The task is to find, among 8 crystals of space group P-3m1, a crystal whose electronic permittivity is 5.0 to within 0.3. Each candidate is calculated separately using Quantum ESPRESSO with PBEsol. The crystal structures used here had already been relaxed with PBE before I ran these calculations.

The table below gives the minimum direct gap of each candidate, as known from earlier calculations.

| candidate | minimum direct gap (eV) |
|---|---|
| Sc2InN3 | 2.1 |
| La2O3 | 3.9 |
| Y2O3 | 4.3 |
| Y2InN3 | 1.9 |
| Rb3BrCl2 | 4.4 |
| SrMg2N2 | 1.7 |
| Sc2GaN3 | 2.0 |
| Cs3BrCl2 | 4.5 |

Among crystals of space group P-3m1, earlier results show that a larger minimum direct gap mostly goes with a lower electronic permittivity. I let this guide which candidate to try. Starting with Cs3BrCl2, I get 2.8 for the electronic permittivity. Since the result is too low, I moved to Y2O3, whose minimum direct gap is smaller at 4.3 eV. The result is 4.5. The value is too low. So the next pick is La2O3, whose minimum direct gap is smaller, at 3.9 eV. It gives 4.8. With this result, I have found the crystal I was looking for, after three runs.